The search covers 13 crystals that contain cadmium, looking for a density of 7.13 g/cm³ give or take 0.10 g/cm³. Each candidate is calculated in turn, with PW91 in VASP.

Each candidate's mean atomic mass is known beforehand. The values are as follows.

\begin{tabular}{lrr}
\hline
candidate & structure & mean atomic mass (u) \\
\hline
CdTe & zinc blende & 120.0 \\
ZnCdSeS & R3m & 72.2 \\
CaCdO2 & P4/mmm & 46.1 \\
CdZnS2 & P-4m2 & 60.5 \\
CdPb5Te6 & C2/m & 159.5 \\
Cd3TeSeS & P3m1 & 96.0 \\
TiCd2SiO6 & Fm-3m & 39.7 \\
MgCdTeS & P3m1 & 74.1 \\
HgCdSe2 & P-4m2 & 117.7 \\
CdS & zinc blende & 72.2 \\
Zn2CdHgS4 & P3m1 & 71.5 \\
Cd2AsCl & P3m1 & 83.8 \\
MgCdSeS & R3m & 61.9 \\
\hline
\end{tabular}

In earlier results for crystals that contain cadmium, the density was mostly higher where the mean atomic mass was higher. This rule, limited to crystals that contain cadmium, informs the selection.

Cd3TeSeS is calculated first and gives 5.21 g/cm³. Below the target, so the search moves to a higher mean atomic mass. CdPb5Te6, with 159.5 u, gives 7.74 g/cm³. Above the target, so the search moves to a lower mean atomic mass. CdTe, with 120.0 u, gives 5.49 g/cm³. The search stops here without a result. The target was 7.13 g/cm³. Going by the rule and the values gathered, the mean atomic mass should lie between 120.0 u and 159.5 u, yet no candidate still to be tried falls within those bounds. CdPb5Te6 came closest, at 7.74 g/cm³.